# Finding the share of V replaced by Hf that gives V3Pt (Pm-3n) a chosen density of states near the Fermi level

Suppose we need the density of states near the Fermi level of V3Pt (Pm-3n) to be 1.175 states/eV per atom, within 0.009 states/eV per atom. We find the share of V replaced by Hf that achieves this by calculating with PBEsol in the unnamed code at one setting after another. The calculations can only be run at the following settings: 0, 4.17, 8.33 and 16.67 %.

At 16.67 %, the starting point, the calculation yields 1.138 states/eV per atom. With the starting setting at one extreme and its result too low, the remaining options all lay in one direction. Following that direction, 8.33 % was run next and gave 1.155 states/eV per atom. The last step went the right way, but not far enough, so we go further, to 4.17 %. This gives 1.198 states/eV per atom. Neither 4.17 % nor 8.33 % gives a result within the tolerance, although the target of 1.175 states/eV per atom lies between them and they are neighbours among the available settings. We therefore take 8.33 % as the closest, with 1.155 states/eV per atom. If the result changed linearly between the two, the target would be reached at about 6.4 %.

All runs mentioned so far appear below, listed in the order they were made.

| share replaced (%) | DOS within 0.4 eV of the Fermi level (states/eV per atom) |
|---|---|
| 16.67 | 1.138 |
| 8.33 | 1.155 |
| 4.17 | 1.198 |